### Search among crystals that contain bromine for a crystal with a set mean nearest-neighbour distance

Among 11 crystals that contain bromine, a crystal with a mean nearest-neighbour distance of 2.80 Å, within 0.02 Å, is sought. Candidates are calculated one after the other with rev-vdW-DF2 in VASP. The mean atomic mass of each candidate is already known and is listed below.

| candidate | mean atomic mass (u) |
|---|---|
| PBr3 (P6_3) | 68 |
| HgBr (wurtzite) | 140 |
| ZrPbBr6 (P312) | 97 |
| Cu2SBr2 (Pmmm) | 64 |
| MoBr6 (Im-3m) | 82 |
| CoBr2 (CdI2 type) | 73 |
| W4As4I3Br (Pm) | 125 |
| CrCoBr3Cl3 (R3) | 57 |
| Fe2PBr (P4mm) | 56 |
| Cu2SeBr2 (Pmmm) | 73 |
| BaGeBr4 (P4/nmm) | 88 |

In choosing candidates, use is made of earlier results for crystals that contain bromine, in which a larger mean nearest-neighbour distance was mostly found where the mean atomic mass was higher.

A first calculation was made for PBr3, giving 2.27 Å. To bring the result up, a candidate with a higher mean atomic mass is needed. The next calculation is for HgBr, with a mean atomic mass of 140 u, and gives 2.80 Å. The result matches the target, 2.80 Å, and this crystal is accepted. The search is completed after two runs.